The density of CoNi2AuSi4 (Pm) should come to 8.09 g/cm³, within 0.01 g/cm³. I search over the biaxial strain in the (001) plane, with PET-OMAD-S in UPET. Only -3, -2, -1 and 0 % can be computed, so I stay with those.

I begin with 0 % and get 7.88 g/cm³. The value so far is too low. Since stretching a crystal usually lowers its density, I moved to −2 %, which gave 8.02 g/cm³. The last two points, joined by a straight line, put the target near −3.0 %. Closest available: −3 %. It gives 8.08 g/cm³. That meets the target of 8.09 g/cm³, and I end the search.